Aim: to find the share of P replaced by As at which the density of GaAlP2 (P-4m2) reaches 3.176 g/cm³, within 0.060 g/cm³. Method: PBE calculations in the unnamed code. Calculations can be carried out at the following settings only: 0, 25, 50, 75 and 100 %.

The first run is made at 25 % and gives 3.484 g/cm³.

The result lies above the target. A single run cannot indicate the direction of change, so a second is made at 50 %, returning 3.792 g/cm³.

The step went the wrong way, so the next run is at 0 %, on the other side. It gives 3.153 g/cm³.

The result agrees with the target of 3.176 g/cm³ to within the tolerance, so the search is complete after three runs.

The following table lists the runs in full, in the order in which they were done.

```
share replaced (%)	density (g/cm³)
25	3.484
50	3.792
0	3.153
```